We require a crystal, from 10 crystals of two elements, whose volume per atom is 23.8 Å³ (tolerance 0.8 Å³). Each candidate is calculated in turn with GPAW at the RPBE level.

Known values of mean atomic mass for the candidates are as follows.

| candidate | structure | mean atomic mass (u) |
|---|---|---|
| Cu2O | Pn-3m | 48 |
| GaAs | zinc blende | 72 |
| GaN | wurtzite | 42 |
| HfN | rock salt | 96 |
| HgS | zinc blende | 116 |
| NiO | rock salt | 37 |
| GaSb | zinc blende | 96 |
| MgTe | zinc blende | 76 |
| AlAs | zinc blende | 51 |
| GaP | zinc blende | 50 |

The selection draws on earlier results for crystals of two elements, in which a higher mean atomic mass has mostly been accompanied by a larger volume per atom.

1. First candidate: MgTe, giving a volume per atom of 35.5 Å³.
2. Since the value is too high, the search moves to a lower mean atomic mass and takes GaN (42 u), which yields 12.4 Å³.
3. The straight line through the two latest results meets the target at a mean atomic mass of about 59 u. Among the remaining crystals AlAs, with 51 u, is closest, and its result is 24.1 Å³.

This crystal fits the target, and the search stops here.